Tuning the lattice parameter c of TiS2 (rutile) through the pressure

Our aim is to find the pressure at which TiS2 (rutile) has a lattice parameter c of 3.267 Å, within 0.003 Å. To this end we carry out a series of PBEsol calculations in the unnamed plane-wave code. We should keep in mind that runs are possible only at 0, 2, 4 and 6 GPa.

Our first run is made at 0 GPa and returns 3.337 Å. So far the result is too high. Physics tells us that pressure usually shortens the lattice parameters, and following that hint we move to 4 GPa, where the value comes out at 3.290 Å.

A straight line through the last two runs reaches the target at about 6.0 GPa. The nearest available setting is 6 GPa, which gives 3.268 Å. Since this is within the tolerance of the target, the search ends at this point.